Which of the crystals that contain silicon has the wanted band gap

This record follows a search through 11 crystals that contain silicon for a band gap of 1.101 eV, within 0.200 eV. Each candidate is calculated in turn with r2SCAN+D3(BJ), using VASP. The crystal structures were relaxed beforehand with a different method, PBEsol. The table below gives the mean atomic mass of every candidate, which is known beforehand.

| candidate | structure | mean atomic mass (u) |
|---|---|---|
| SiGeO4 | I4_1md | 27.5 |
| Si2GeC | P3m1 | 35.2 |
| LiLa5Si4 | Amm2 | 81.4 |
| SiSnC2O8 | Imm2 | 24.9 |
| Si2GeC | R3m | 35.2 |
| Li4MgZnSiGeO8 | Pm | 21.6 |
| SiO2 | P3_121 | 20.0 |
| Li5LaSi4 | P4/m | 28.6 |
| CaSi | Cmcm | 34.1 |
| SiGeAs2O | Cc | 53.3 |
| Si3N4 | P6_3/m | 20.0 |

We rely on a trend seen in earlier results for crystals that contain silicon. Those with a higher mean atomic mass mostly have a smaller band gap. The search begins with Li4MgZnSiGeO8, and the result is 4.482 eV. The value is too high, which points to a higher mean atomic mass. The next choice, SiGeAs2O at 53.3 u, yields 1.020 eV. This is the crystal we were looking for, and the search ends here.